Finding a crystal with a chosen minimum direct gap among crystals that contain gallium

Our task is to find, among 15 crystals that contain gallium, a crystal whose minimum direct gap is 4.97 eV, within 0.20 eV. We use G0W0@PBE in VASP 6.6.1 and calculate one candidate after another. Before these calculations, the crystal structures had been relaxed with a different method, r2SCAN.

We already have the mean atomic mass for all candidates, as listed here:

```
candidate     structure  mean atomic mass (u)
GaAs           wurtzite                    72
Ga3SbAsP           Imm2                    73
GaP         zinc blende                    50
GaIn3As2P2         Pmm2                    78
GaInO3              R3c                    47
GaAlAs2             R3m                    62
Ga2InAs2P          Imm2                    73
YAl2GaN4             Pm                    34
Ba2TaGaO6         Fm-3m                    62
GaBN2               R3m                    27
AlGa2InSb4         Pmm2                    96
Ga2O3              R-3c                    37
GaBAs2            P-4m2                    58
GaIn3P4            Amm2                    67
Ga2AsP           Pmn2_1                    61
```

Here is a helpful pattern from earlier results: among crystals that contain gallium, the minimum direct gap mostly falls as the mean atomic mass rises. So we let the mean atomic mass guide our choice.

1. We start with GaInO3. Its minimum direct gap comes out as 3.18 eV.
2. We are below the target, which points to a lower mean atomic mass. The next candidate is GaBN2, with a mean atomic mass of 27 u, and it gives 4.78 eV.

That is the crystal we wanted. The search ends here.